## Screening crystals that contain germanium by density

The goal is a density of 3.1 g/cm³, within 0.3 g/cm³. There are 11 crystals that contain germanium to choose from, and each is calculated with PBE in the unnamed code only when needed. Known in advance is the mean atomic mass of each candidate, as listed here:

| candidate | structure | mean atomic mass (u) |
|---|---|---|
| Si2Ge | Imma | 42.9 |
| Ge2Sb | I4/mmm | 89.0 |
| AlGeSbH2 | P-1 | 44.7 |
| CuGe | P4/mmm | 68.1 |
| PdGe3 | Cu3Au type | 81.1 |
| GeSn2N2 | P-3m1 | 67.6 |
| Zr2GeCl4 | P6mm | 56.7 |
| GeSn2P2 | I4/mmm | 74.4 |
| PdGe4 | P4/mmm | 79.4 |
| TaPtGe4 | P6/mmm | 111.1 |
| Pt6IrGe | Pm-3m | 179.4 |

Among crystals that contain germanium, earlier results show that a higher mean atomic mass mostly goes with a higher density. We use this to choose the next candidate.

1. Starting with AlGeSbH2, the result is 4.4 g/cm³.
2. Since the result is too high, we pick a crystal with a lower mean atomic mass, namely Si2Ge (42.9 u), and get 3.3 g/cm³.

Since the result lies within the tolerance, the search is over and this crystal is the one sought.